At which biaxial strain in the (0001) plane does the volume per atom of Li2TaNbO6 (R3) reach 11.15 Å³, to within 0.02 Å³? We answer this with PBE calculations in SIESTA. The set of possible settings is limited to 0, +0.75, +1.5 and +2.25 %.

The search begins with a run at 0 %, which gives 10.92 Å³. Because stretching a crystal usually gives it more volume, a value that is too low calls for +1.5 % next. This run gives 11.16 Å³. This is within the tolerance, so the search ends here. Between the runs, exactly 11.15 Å³ is reached at about +1.438 %, by interpolation.